For WMoN2 (P3m1), the biaxial strain in the (0001) plane is varied until the density comes within 0.030 g/cm³ of 10.959 g/cm³, with each setting calculated in UPET at the PET-MAD-S 1.6 level. Calculations can be performed only at -4.5, -3, -1.5 and 0 %.

Starting at 0 %, the first result is 10.790 g/cm³.

The value obtained so far is too low. Since stretching a crystal usually lowers its density, the next run is made with -1.5 %, which gives 10.962 g/cm³.

This is within the tolerance around the target of 10.959 g/cm³, and the search is ended after two runs.